Question: at which strain along [1-100] under uniaxial stress does the transverse strain of GeSb2Te4 (R3m) reach -0.501 %, within 0.100 %? Calculations with rev-vdW-DF2 in VASP are used to find out. We can set up runs at -3, -1.5, +1.5 and +3 % and at no other setting.

Beginning with -1.5 %, the value comes out at 0.521 %. A crystal that is stretched in one direction usually shrinks across it. With the value too high, that points to +3 % as the next setting. Result: -0.936 %. Drawing a straight line through the two latest results points to roughly +1.7 %. At +1.5 %, the nearest setting, the value is -0.455 %. That is within the tolerance of the target, so the search stops here.